The question is which biaxial strain in the (0001) plane gives Zn3TeSeS (P3m1) a density of 4.95 g/cm³, with a tolerance of 0.01 g/cm³. MACE-MPA-0 calculations in MACE settle it. The choice is limited to -1.5, -1, -0.5 and 0 %, since calculations are possible at these settings and at no others.

Starting at 0 %, the result is 4.91 g/cm³. It is known that stretching a crystal usually lowers its density. Because the current value is too low, the next run used -1 % and obtained 4.99 g/cm³.

The last two runs, joined by a straight line, point to about -0.50 %. At -0.5 %, the nearest available setting, the result is 4.95 g/cm³. This is within the tolerance. The search is complete after three runs.